The pressure required for the minimum direct gap of K2Zn3TeN2 (P6/mmm) to reach 0.917 eV, within a tolerance of 0.004 eV, is located by a series of LDA runs in Quantum ESPRESSO. Calculations were restricted to 0, 0.5, 1 and 1.5 GPa.

The search is started at 0.5 GPa, where 0.862 eV is obtained. This falls short of the target, and with only one run available the direction of change is unknown. A run at 1.5 GPa gives 0.917 eV. The tolerance is therefore satisfied, and the search was completed after two runs.